For Ta2O5 (Cmmm), the strain along [001] under uniaxial stress is varied until the volume per atom comes to 14.03 Å³, within 0.03 Å³. The calculations use MACE-MPA-0 in MACE. The available settings are -1.5, 0, +1.5 and +3 %, and runs at any other setting are not possible.

The first run, at +1.5 %, gives 14.37 Å³.

Stretching a crystal usually gives it more volume. With the value too high, 0 % is the next setting, and it yields 14.20 Å³.

A linear estimate from the last two runs puts the target near -1.5 %. The next run is at -1.5 %, the closest setting available, and gives 14.02 Å³.

This matches the target within tolerance. Three runs in total.